Search over biaxial strain in the (100) plane for a specified volume per atom of ZnSi2SnO6 (C2/c)

The aim is to establish, by r2SCAN calculations in VASP 6.6.1, the biaxial strain in the (100) plane at which the volume per atom of ZnSi2SnO6 (C2/c) equals 13.43 Å³ to within 0.02 Å³. Only the settings 0, +0.75, +1.5 and +2.25 % are available for calculation.

A first calculation at 0 % yields 13.29 Å³.

The result stands too low, and stretching a crystal usually gives it more volume. On that basis +0.75 % is chosen next and gives 13.43 Å³.

The value falls within tolerance, which concludes the search after two runs.